Using SIESTA and AM05, the minimum direct gap of 13 crystals of space group Cm is calculated candidate by candidate until one reaches 0.518 eV within 0.090 eV. Earlier calculations give the following values of formation energy for the candidates.

| candidate | formation energy (eV/atom) |
|---|---|
| Sc2AlInN4 | -1.332 |
| Mg4IBr7 | -1.461 |
| AlGa2N3 | -0.934 |
| AlGa2As3 | -0.365 |
| Al6GaSbAs6 | -0.353 |
| MgZnO2 | -2.013 |
| MgZrS3 | -1.397 |
| HfGeSn2O8 | -1.933 |
| In5AsP4 | -0.216 |
| AlGa2Sb3 | -0.124 |
| AlGa2P3 | -0.434 |
| Si7Ge9 | 0.017 |
| HfNb2GeO8 | -2.558 |

Since earlier results for crystals of space group Cm show that a higher formation energy mostly comes with a smaller minimum direct gap, the formation energy serves as a guide.

1. Starting with AlGa2P3, the calculation gives a minimum direct gap of 1.506 eV.
2. To bring the value down, Si7Ge9 is calculated (formation energy 0.017 eV/atom, higher): 0.559 eV.

With this crystal the search ends after two runs.